**Searching films that contain nitrogen for a wanted band gap**

Among 9 films that contain nitrogen, we want one whose band gap is 1.0 eV, within 0.1 eV. The band gap comes from PBEsol calculations in VASP 6.6.1, one crystal at a time. Earlier calculations give the mean nearest-neighbour distance of each candidate. The table lists them.

| candidate | crystal structure | film | mean nearest-neighbour distance (Å) |
|---|---|---|---|
| Ta3NbN4(100) | Imm2 | 5.9 Å | 2.1004 |
| Si2CN4(100) | Aea2 | 8.3 Å | 1.4781 |
| NbMoN2(11-20) | P-6m2 | 7.3 Å | 2.0782 |
| Al2PN(11-20) | R3m | 8.7 Å | 1.9839 |
| InAlN2(11-20) | P3m1 | 9.9 Å | 1.9216 |
| GaB2N3(100) | Imm2 | 6.8 Å | 1.5809 |
| Al2AsN(010) | Cm | 8.9 Å | 2.0034 |
| ZrTiNbN3(110) | I4mm | 8.8 Å | 2.1050 |
| ScAlInN3(11-20) | P3m1 | 6.2 Å | 2.0129 |

We use a trend from earlier results. In films that contain nitrogen, a larger mean nearest-neighbour distance usually comes with a smaller band gap. For GaB2N3(100), the first candidate, the band gap is 2.0 eV. Too high. We move to a larger mean nearest-neighbour distance and choose InAlN2(11-20), whose mean nearest-neighbour distance is 1.9216 Å. The result is 1.0 eV. This matches the target of 1.0 eV. The search ends here.